We look for a formation energy of −0.7511 eV/atom, within 0.0900 eV/atom, among 9 crystals that contain magnesium. Each candidate is calculated in turn with PBEsol in VASP 6.6.1. For each candidate, the volume per atom is already available from earlier work. The table lists them.

| candidate | structure | volume per atom (Å³) |
|---|---|---|
| MgZn3Cd3Se7 | R3m | 25.36 |
| Ca2MgP2H4O10 | P-1 | 9.68 |
| MgAuAs | P6_3mc | 19.14 |
| MgCd2Se2S | P2_1 | 26.30 |
| MgSnSeC | Amm2 | 20.90 |
| MgCdSeS | I2_12_12_1 | 25.31 |
| CaMg2CdO4 | Cm | 14.28 |
| MgGeSbAs | P-4 | 27.59 |
| Mg3Te2Se | C2/m | 23.89 |

Earlier results for crystals that contain magnesium show that those with a larger volume per atom mostly have a higher formation energy. This guides the choice of the next candidate. First calculated: MgCdSeS, giving −0.9452 eV/atom. Since the value lies below the target, we take MgGeSbAs, whose volume per atom is larger at 27.59 Å³. Its result is −0.1162 eV/atom. A straight line through the last two results puts the target at a volume per atom of about 25.84 Å³. Of the crystals left, MgCd2Se2S comes nearest, at 26.30 Å³, and gives −0.8084 eV/atom. That matches the target −0.7511 eV/atom within the tolerance, and the search ends after three runs.